# KNaTa2O6 (Amm2): pressure required for a specified change in volume per atom

The change in volume per atom of KNaTa2O6 (Amm2) depends on the pressure, and PBEsol runs in VASP 6.6.1 are used to find where it reaches -3.4 %, within 0.2 %. The set of permitted settings is limited to 2.5, 5, 7.5 and 10 GPa.

Starting at 10 GPa, the run returns -4.3 %. Only settings on one side of the first run remain, since that run sat at the end of the range and fell below the target. Running 5 GPa gives -2.3 %. Drawing a straight line through the last two results puts the target near 7.8 GPa. The next run uses 7.5 GPa and gives -3.3 %. This is within the tolerance of the target, and the search ends after three runs.